Which of 12 crystals that contain lithium has an elastic constant C12 of 19 GPa, to within 3 GPa? To find out, the elastic constant C12 is calculated for one candidate at a time with PBEsol in GPAW 26.7.0. Here are the candidates alongside their volume per atom, as found in earlier calculations.

```json
[
  {"candidate": "LiHg", "structure": "CsCl type", "volume per atom (Å³)": 17.634},
  {"candidate": "Li3Mg", "structure": "Fm-3m", "volume per atom (Å³)": 20.145},
  {"candidate": "LiSbS2", "structure": "P-3m1", "volume per atom (Å³)": 20.074},
  {"candidate": "LiIn2Ir", "structure": "Heusler", "volume per atom (Å³)": 16.686},
  {"candidate": "SrLi2GeS4", "structure": "I-42m", "volume per atom (Å³)": 20.538},
  {"candidate": "LiGaAuPt", "structure": "F-43m", "volume per atom (Å³)": 15.044},
  {"candidate": "Ca2LiGa", "structure": "Heusler", "volume per atom (Å³)": 25.506},
  {"candidate": "LiGa2Co", "structure": "Heusler", "volume per atom (Å³)": 12.334},
  {"candidate": "LiGaInPt", "structure": "F-43m", "volume per atom (Å³)": 15.829},
  {"candidate": "LiGaGe", "structure": "half-Heusler", "volume per atom (Å³)": 17.768},
  {"candidate": "Li2GaPt", "structure": "F-43m", "volume per atom (Å³)": 13.610},
  {"candidate": "Li3GaPbTe4", "structure": "P-43m", "volume per atom (Å³)": 30.471}
]
```

Previous results for crystals that contain lithium suggest a useful rule: where the volume per atom is larger, the elastic constant C12 is mostly lower. The search makes use of this.

1. First up is LiSbS2: its elastic constant C12 comes out at 35 GPa.
2. Since the value is above the target, a crystal with a larger volume per atom comes next. SrLi2GeS4, whose volume per atom is 20.538 Å³, yields 30 GPa.
3. The last result is too high. Going to a larger volume per atom means Ca2LiGa, with 25.506 Å³, and its result is 21 GPa.

This crystal is the one the search set out to find.